The goal is a maximum gap near the Fermi level of 1.363 eV, within 0.100 eV. The candidates are 11 tin-doped crystals. We compute them one by one using r2SCAN+D3(BJ) in the unnamed code. The table below lists the distance to the site's neighbours for each candidate. These values come from earlier calculations.

| candidate | crystal structure | defect | mean distance to neighbours (Å) |
|---|---|---|---|
| MgZnO2 | P-4m2 | Sn-doped, cell of 32 atoms | 2.2146 |
| GeS2 | P4_2/nmc | Sn-doped, cell of 24 atoms | 2.3948 |
| GeBiTe3 | P-31m | Sn-doped, cell of 30 atoms | 3.1211 |
| TiAl2O5 | Cmcm | Sn-doped, cell of 48 atoms | 2.0315 |
| Bi3SbTe3Se3 | Cm | Sn-doped, cell of 30 atoms | 3.0146 |
| WS2 | P6_3/mmc | Sn-doped, cell of 24 atoms | 2.5091 |
| ZrO2 | Pca2_1 | Sn-doped, cell of 24 atoms | 2.1500 |
| BP | wurtzite | Sn-doped, cell of 72 atoms | 2.3270 |
| GaCd2AgTe4 | I-42m | Sn-doped, cell of 32 atoms | 2.8967 |
| BaTiO3 | Amm2 | Sn-doped, cell of 40 atoms | 2.0667 |
| BaLaAlS4 | P2_1/m | Sn-doped, cell of 28 atoms | 2.4774 |

Earlier results give us a hint for tin-doped crystals. Those with a larger distance to the site's neighbours mostly have a smaller maximum gap near the Fermi level. We let this guide the choice.

The search begins with Sn-doped ZrO2. Its maximum gap near the Fermi level is 4.279 eV.

That is too high. So we want a crystal whose distance to the site's neighbours is larger. We take Sn-doped GaCd2AgTe4, with a distance to the site's neighbours of 2.8967 Å. It gives 0.543 eV.

Too low. We move to Sn-doped BaLaAlS4, whose distance to the site's neighbours is smaller at 2.4774 Å. That gives 1.427 eV.

That is close enough to the target. This crystal is the one, and it took three runs to find.